The question is at which biaxial strain in its plane the minimum direct gap of P (single layer) reaches 1.07 eV. A tolerance of 0.02 eV is allowed. Calculations with PBE in VASP answer it. The available settings are -1.6, -0.8, 0, +0.8 and +1.6 %. No others can be used.

First run: at −1.6 %, the value is 0.76 eV. An extreme setting was tried first. The value there is too low. Only one direction is left open. Setting −0.8 % is run next. It yields 0.84 eV.

From the last two runs, a straight line gives about +1.50 %. We take +1.6 %, the nearest setting. It returns 1.07 eV. That lies within the tolerance. The search took three runs.